**Searching crystals of space group R3m for a given elastic constant C33**

We seek, among 11 crystals of space group R3m, one with an elastic constant C33 of 73.28 GPa (tolerance 9.00 GPa). Candidates are calculated one by one with PBE in VASP.

We begin with the volume per atom of each candidate, known from earlier calculations.

| candidate | volume per atom (Å³) |
|---|---|
| Ge4Te3S | 26.903 |
| MgAlGaSe4 | 24.681 |
| Al5As4P | 22.983 |
| GaBP2 | 16.087 |
| Al2In3As4P | 26.436 |
| AlBSb2 | 24.226 |
| Ga5As4P | 23.135 |
| HgCdSe2 | 30.327 |
| Mg4CdSe5 | 27.472 |
| Mg2ZnCdO4 | 10.733 |
| InBPN | 14.155 |

In earlier results for crystals of space group R3m, the volume per atom and elastic constant C33 mostly move in opposite directions, a larger volume per atom going with a lower elastic constant C33. This shapes the choice.

We begin with Mg2ZnCdO4, which gives 282.97 GPa. Above target, so the next candidate has a larger volume per atom. This is AlBSb2, at 24.226 Å³, giving 153.48 GPa. Too high, so HgCdSe2 is tried next, with its larger volume per atom of 30.327 Å³. Result: 71.03 GPa. That matches the target within the tolerance, and the search is complete after three runs.